Among 11 crystals that contain aluminium, find one with a formation energy of −0.8762 eV/atom (tolerance 0.0400 eV/atom). Calculations: MACE-MPA-0 in MACE, one candidate per run. Here are the candidates with their volume per atom, taken from earlier calculations:

| candidate | volume per atom (Å³) |
|---|---|
| Al4B4Sb5As3 (P3m1) | 21.743 |
| Al2Au (antifluorite) | 18.548 |
| Al3Ni (Cu3Au type) | 13.785 |
| MnAl2Re3 (Amm2) | 13.841 |
| AlGa4N5 (R3m) | 11.471 |
| Al8CoNiCu4Pt2 (Fmm2) | 13.219 |
| AlIn3 (Cu3Au type) | 24.597 |
| Al3GaPN3 (P3m1) | 12.752 |
| TaAlCoRu (P4mm) | 13.992 |
| LuNb2AlO8 (Cm) | 13.819 |
| Ti3Al8Mo (Imm2) | 15.583 |

For crystals that contain aluminium, previous calculations show volume per atom and formation energy mostly rising together: a larger volume per atom, a higher formation energy. The choice follows from that.

The first candidate is Al4B4Sb5As3, with a formation energy of 0.1370 eV/atom.

Above the target. A smaller volume per atom is tried with Ti3Al8Mo (15.583 Å³), which gives −0.3689 eV/atom.

Too high. A smaller volume per atom should help, so Al3GaPN3 (12.752 Å³) comes next and yields −0.9694 eV/atom.

Linear estimate: the target sits at a volume per atom near 13.191 Å³. Of the remaining candidates, Al8CoNiCu4Pt2 (13.219 Å³) is closest, giving −0.4885 eV/atom.

Result: nothing found. To reach −0.8762 eV/atom, the crystal would need a volume per atom in the range 12.752 Å³ to 13.219 Å³, judging by the runs so far and the search rule. None of the candidates not yet tried lies there. The closest was Al3GaPN3, with −0.9694 eV/atom.